Let's find which share of Sr replaced by Ba brings the lattice parameter a of SrIF (single layer) to 4.563 Å, within 0.010 Å. The calculations use MACE-MPA-0 in MACE. The set of possible runs is limited to 0, 25, 50, 75 and 100 %.

The first run, at 0 %, gives 4.265 Å.

So the opening run was at the edge of the range, and it gave too low a value. There is no room to go further out, which means every remaining candidate is on one side. We take 50 % next and get 4.427 Å.

A linear estimate from the last two points puts the target near 92 %. So we go to 100 %, the closest available setting, and get 4.557 Å.

That is within the tolerance, so the search ends here, after three runs.